Which of 10 crystals that contain gold has a mean nearest-neighbour distance of 2.9065 Å, within 0.0100 Å? The mean nearest-neighbour distance is calculated for one candidate at a time with rSCAN in VASP. Each candidate's mean atomic mass, known in advance, is given below.

\begin{tabular}{lrr}
\hline
candidate & structure & mean atomic mass (u) \\
\hline
Ni2AuSn & Heusler & 108.3 \\
AuHg3 & Cu3Au type & 199.7 \\
AuSi4 & Ccce & 61.9 \\
K2AuP & Cmcm & 76.5 \\
AuGe4 & Ccce & 97.5 \\
Nb3Au & Pm-3n & 118.9 \\
MnAu2 & I4/mmm & 149.6 \\
Al2Au & antifluorite & 83.6 \\
In2Au & antifluorite & 142.2 \\
NiAu2Sn & Heusler & 142.8 \\
\hline
\end{tabular}

For crystals that contain gold, earlier results indicate that the mean nearest-neighbour distance mostly rises with the mean atomic mass: a higher mean atomic mass usually means a larger mean nearest-neighbour distance. This informs the selection.

For Ni2AuSn, the first candidate, the mean nearest-neighbour distance comes out as 2.6548 Å. Too low, so the search turns to a higher mean atomic mass, choosing MnAu2 (149.6 u), which gives 2.7745 Å. A straight line through the last two results puts the target at a mean atomic mass of about 195.1 u. Of those left, AuHg3 comes nearest (199.7 u) and gives 3.1409 Å. No untried candidate has a mean atomic mass between 149.6 u and 199.7 u, the interval in which the sought crystal is expected to lie according to the results so far and the rule guiding the search. The search therefore closed with MnAu2 as the closest case, at 2.7745 Å.